# Matching a target maximum zone-centre phonon frequency without LO shift within crystals of three elements

To find a maximum zone-centre phonon frequency without LO shift of 273 cm⁻¹ within 10 cm⁻¹ among 11 crystals of three elements, candidates are calculated one at a time with PET-OMat-S in UPET 0.3.1.

The table lists the mean nearest-neighbour distance of each candidate from previous calculations.

| candidate | structure | mean nearest-neighbour distance (Å) |
|---|---|---|
| MnNi3Pt4 | P4mm | 2.6062 |
| Sr2CdP2 | Ibam | 2.8475 |
| Bi2SbTe3 | P-3m1 | 3.2116 |
| CsYCd8 | C2/m | 3.0446 |
| NiIrGe2 | Pmn2_1 | 2.4390 |
| Ge4Se5S3 | C2 | 2.3163 |
| Nb2Al3Ni | P6_3/mmc | 2.5801 |
| Mn2CoNi5 | Pmmm | 2.5028 |
| ZrNiSi2 | P4/mmm | 2.7213 |
| LaVMo2 | P2/m | 2.6131 |
| PdRuSi2 | Pmn2_1 | 2.4271 |

Earlier results for crystals of three elements show that those with a larger mean nearest-neighbour distance mostly have a lower maximum zone-centre phonon frequency without LO shift, which guides the choice.

For the first candidate, PdRuSi2, the maximum zone-centre phonon frequency without LO shift is 421 cm⁻¹.

Since the result is too high, we turn to a larger mean nearest-neighbour distance and take ZrNiSi2 (2.7213 Å). It gives 356 cm⁻¹.

A straight line through the last two points gives a mean nearest-neighbour distance of about 3.0970 Å. We take CsYCd8, whose mean nearest-neighbour distance of 3.0446 Å is nearest among those left, and obtain 144 cm⁻¹.

The straight line through the last two results reaches the target near a mean nearest-neighbour distance of 2.8479 Å. The nearest candidate left is Sr2CdP2 (2.8475 Å), with 269 cm⁻¹.

This is the crystal sought, and the search ends.